# Volume per atom of ScTaPb2O6 (Amm2) as a function of biaxial strain in the (001) plane

Runs in the unnamed plane-wave code with r2SCAN are used to find the biaxial strain in the (001) plane at which the volume per atom of ScTaPb2O6 (Amm2) comes to 13.90 Å³, to within 0.04 Å³. Runs are possible only at -2, -1, 0, +1 and +2 %.

First run at 0 %: the result is 13.82 Å³. So far the result is too low. It is known that stretching a crystal usually gives it more volume. The search therefore moves to +2 %, which gives 14.18 Å³.

The target lies between the results at 0 % and +2 %, so the next run is at +1 %. It gives 14.00 Å³. Closest result: 0 %, at 13.82 Å³. It is still outside the tolerance. The target of 13.90 Å³ falls between the results for the neighbouring settings 0 % and +1 %, and a straight line between them reaches it at about +0.4 %. No setting fits.